**Search among crystals that contain nitrogen for a crystal with a given bulk modulus**

Among 10 crystals that contain nitrogen, a crystal with a bulk modulus of 288.8 GPa, within 8.0 GPa, was sought. Candidates were calculated one after another using SevenNet-0 in SevenNet. Values of volume per atom for each candidate, taken from earlier calculations, were as follows.

| candidate | structure | volume per atom (Å³) |
|---|---|---|
| Al3GaIn2P5N | P31m | 20.38 |
| YGa2InN4 | P-42m | 14.46 |
| HfNbN2 | P-6m2 | 11.47 |
| YSc2Ga2N5 | Immm | 11.67 |
| HfTiN2 | Pmmn | 10.73 |
| Hf2CN | P4/mmm | 12.10 |
| Hf4C3N | Pm-3m | 12.34 |
| SiGe4SnN8 | P1 | 11.92 |
| Mg6Cd2CN | P4/mmm | 17.51 |
| TaVN2 | Amm2 | 10.09 |

Candidates were picked using a trend seen in earlier results for crystals that contain nitrogen, where those with a larger volume per atom mostly showed a lower bulk modulus.

1. For the first candidate, YGa2InN4, the calculated bulk modulus was 123.9 GPa.
2. To bring the value up toward the target, TaVN2 was taken next for its smaller volume per atom of 10.09 Å³. The result was 321.9 GPa.
3. A straight line through the last two results put the target at a volume per atom of about 10.82 Å³. Of the remaining candidates, HfTiN2 came nearest, with 10.73 Å³, and it gave 289.6 GPa.

This crystal was accepted as the one sought, which ended the search.